Finding a suitable volume per atom among crystals that contain barium

Using LDA in Quantum ESPRESSO 7.5, we calculate the volume per atom of 12 crystals that contain barium one at a time until one reaches 31.5 Å³, within 0.7 Å³. We start from the mean atomic mass of the candidates, which is known and listed here.

```
candidate            mean atomic mass (u)
BaRh2 (cubic Laves)                   114
BaSr2Ti3O9 (P-3m1)                     40
Ba3ZnCd2 (P-3m1)                      117
BaTiO3 (Amm2)                          47
Ba3W2O9 (R-3c)                         66
Ba2Mg4SbAs3 (Cm)                       72
Ba2ZnMoO6 (Fm-3m)                      53
Ba2TaAlO6 (Fm-3m)                      58
BaMgO2 (P4/mmm)                        48
BaPbSe2 (P4/mmm)                      126
BaNaZrBiO6 (F-43m)                     56
BaSrTa2O6 (P4/mmm)                     68
```

Among crystals that contain barium, a higher mean atomic mass has mostly gone together with a larger volume per atom in earlier results, and the search makes use of this.

For BaTiO3, the first candidate, the calculated volume per atom is 12.4 Å³. That falls short of the target, which points to a higher mean atomic mass. The next candidate is BaPbSe2 (126 u), and it yields 31.0 Å³. The search thus ends with this crystal, which matches the target of 31.5 Å³ within the tolerance. In total it took two runs.